This search asks which strain along [111] under uniaxial stress gives BP (zinc blende) a band gap of 1.93 eV, to within 0.01 eV. Each step is an HSE06 calculation in PySCF 2.15.1. The structures come from an earlier relaxation with PBEsol. Only the settings -3, -2, -1 and 0 % are available for calculation.

A first calculation at 0 % yields 2.07 eV. The search starts at an extreme setting, and the value there is too high. That leaves only one direction to go. Setting −1 % comes next and yields 2.05 eV. We continue in the same direction to −3 % and obtain 1.80 eV. A linear estimate places the target around −2.0 %. We take the nearest setting, −2 %, and obtain 1.93 eV. This one is within the tolerance, and the search finishes.